In this exercise we look for the biaxial strain in the (0001) plane at which SiC (wurtzite) has a volume per atom of 10.50 Å³, within 0.03 Å³. The calculations are done with SevenNet-l3i5 in SevenNet. Only the settings 0, +1, +2 and +3 % are open to calculation, so the search proceeds over this list alone.

Our first run is made at +3 %, and it gives 11.00 Å³.

So far the value is too high. Since stretching a crystal usually gives it more volume, the next setting should lie on the side that corrects this, and we therefore try +2 %, which gives 10.83 Å³.

From a linear estimate through the last two runs, the target should lie near +0.1 %. The closest setting on offer is 0 %, which gives 10.50 Å³.

That is close enough to 10.50 Å³ to meet the tolerance, and the search is therefore finished.